Which of 9 crystals of space group P3m1 has a mean nearest-neighbour distance of 2.5225 Å, within 0.0080 Å? Candidates are calculated one by one, using PET-OMat-S in UPET.

Each candidate's mean atomic mass is known in advance, as shown here.

| candidate | mean atomic mass (u) |
|---|---|
| BeCd5Te4Se2 | 103.3 |
| AlAgS2 | 49.7 |
| Ga2In2SbAs3 | 89.5 |
| Zn3Sn5SeS7 | 68.3 |
| Mg2Hg2SeS3 | 78.1 |
| Co2NiRh | 69.9 |
| LaZnAuBi2 | 163.8 |
| Al3Ga3BiAs5 | 72.8 |
| CoNiRu | 72.9 |

In crystals of space group P3m1, earlier calculations show the mean nearest-neighbour distance tending to be larger when the mean atomic mass is higher. Candidates are chosen with this in mind.

The first candidate is LaZnAuBi2, with a mean nearest-neighbour distance of 2.8802 Å.

The value exceeds the target. We therefore moved to Mg2Hg2SeS3, whose mean atomic mass is lower at 78.1 u, and obtained 2.5276 Å.

That identifies the crystal sought. The search is complete after two runs.